Sought: the biaxial strain in the (0001) plane that gives AlInO3 (R3c) a strain normal to the plane of 0.7 %, within 0.1 %. All runs were made with PET-OMat-S in UPET. No settings other than -2, -1, +1 and +2 % were considered in the calculations.

The first run, at +2 %, gives -1.4 %. The next run used -1 %, which gave 0.7 %. This setting was chosen on the side indicated by physics, since a crystal that is stretched in a plane usually gets thinner across it and the preceding value was too low. The deviation from the target is within the tolerance. The search was therefore closed.